Calculations with TM in VASP determine at which pressure the density of InN (zinc blende) reaches 7.06 g/cm³, to within 0.03 g/cm³. No setting other than 0, 5, 10 and 15 GPa can be run.

At 0 GPa, the first run yields 6.82 g/cm³.

The value so far is too low. Since pressure raises the density, the next run uses 10 GPa, which gives 7.28 g/cm³.

By a linear estimate the target lies at about 5.2 GPa. The run at 5 GPa, the nearest setting, gives 7.06 g/cm³.

This is within the tolerance, so the search ends.

For reference, the full set of runs follows in chronological order.

| pressure (GPa) | density (g/cm³) |
|---|---|
| 0 | 6.82 |
| 10 | 7.28 |
| 5 | 7.06 |